Search over 17 crystals that contain potassium for a formation energy of −2.856 eV/atom within 0.090 eV/atom. Method: SevenNet-0 in SevenNet, one candidate per run.

Each candidate's volume per atom, taken from earlier calculations, is listed below.

```
candidate,structure,volume per atom (Å³)
KNbO3,cubic perovskite,13.36
KZn4AsO3,P-6m2,17.57
RbKAl2Cl8,Cmmm,27.44
KGaSO,Pmm2,21.22
K2TlAuI6,P4/mmm,44.62
KAgO,I4/mmm,23.18
KLaTiNbO6,F-43m,12.82
K2CaH4,I4/mmm,19.78
KLaTe2,R-3m,39.75
KHf2AlO6,P4/mmm,13.39
KPb2,cubic Laves,37.01
K3Bi,Fm-3m,41.81
K3Ag3P2,Pmmm,36.16
K2Sr2Si2O7,P-3,17.76
K3NbO8,I-42m,16.27
KNbO3,R3m,13.66
KLiNb2O6,R3,13.15
```

Among crystals that contain potassium, a larger volume per atom has mostly gone with a higher formation energy in earlier results, and the choice follows this.

K2TlAuI6 comes first and yields −0.822 eV/atom. Too high, hence KGaSO, with volume per atom 21.22 Å³, which is smaller. It gives −1.247 eV/atom. Above the target, so a smaller volume per atom is needed: KLiNb2O6, at 13.15 Å³, gives −2.450 eV/atom. To come down, the search turns to a smaller volume per atom: KLaTiNbO6 (volume per atom 12.82 Å³) yields −2.860 eV/atom. This is the crystal sought. The search took four runs.